## Biaxial strain in the (0001) plane required for a target band gap in Al2AsP (R3m)

We want to find the biaxial strain in the (0001) plane that brings the band gap of Al2AsP (R3m) to 1.49 eV, within 0.02 eV. The band gap is calculated with r2SCAN, using VASP 6.6.1. Structural relaxation was done in advance with PBE, and these calculations start from the relaxed structures. Runs are possible at -3, -2, -1 and 0 % and at no other setting.

The search begins at 0 %. The result is 1.68 eV.
The starting setting sat at the edge of what is available, and the value it produced is too high. That leaves only settings on one side. Running -2 % next gives 1.48 eV.
That is within the accepted range of the target, so the search finishes here.
By interpolation between the runs, the setting for exactly 1.49 eV is about -1.90 %.